# Searching crystals of the CsCl type for a chosen bulk modulus

In this example we search among 15 crystals of the CsCl type. The goal is a bulk modulus of 174.1 GPa, within 7.0 GPa. We run LDA calculations in SIESTA 5.4.2, one candidate after another.

Earlier calculations give the volume per atom of each candidate. The table below lists these values.

| candidate | volume per atom (Å³) |
|---|---|
| ZrRu | 16.6 |
| ScRh | 15.7 |
| TaFe | 13.5 |
| AlRu | 12.9 |
| AuSn | 20.6 |
| ZnRh | 12.8 |
| MgAg | 17.1 |
| CoPb | 16.6 |
| TaNb | 17.2 |
| ZnIr | 13.1 |
| CuPd | 12.6 |
| LiMg | 19.0 |
| ZnCo | 10.9 |
| AlIr | 13.1 |
| InNi | 14.5 |

We can use earlier results for crystals of the CsCl type. In these, a larger volume per atom usually comes with a lower bulk modulus. So the volume per atom helps us choose.

Let us begin with LiMg. Its bulk modulus is 29.6 GPa. The result is below what we want. We turn to TaFe, which has a smaller volume per atom of 13.5 Å³. Its calculation gives 265.1 GPa. A straight line through the last two results puts the target at a volume per atom of about 15.6 Å³. Of the remaining candidates, ScRh comes nearest (15.7 Å³), and it gives 174.1 GPa. This crystal is the one we wanted. The search ends after three runs.